On the strain along [001] under uniaxial stress required for a chosen volume per atom in V4Ag2O11 (C2/m)

For V4Ag2O11 (C2/m), the volume per atom is to be brought to 13.020 Å³, within 0.008 Å³, by varying the strain along [001] under uniaxial stress. Calculations with MACE-MPA-0 in MACE supply the values. The accessible settings are limited to -1.5, 0, +1.5 and +3 %.

Starting at 0 %, the calculation returns 12.923 Å³.
It is established that stretching a crystal usually gives it more volume. With the value so far too low, the search continues at +3 %. The result is 13.016 Å³.
This meets the tolerance. The search is complete.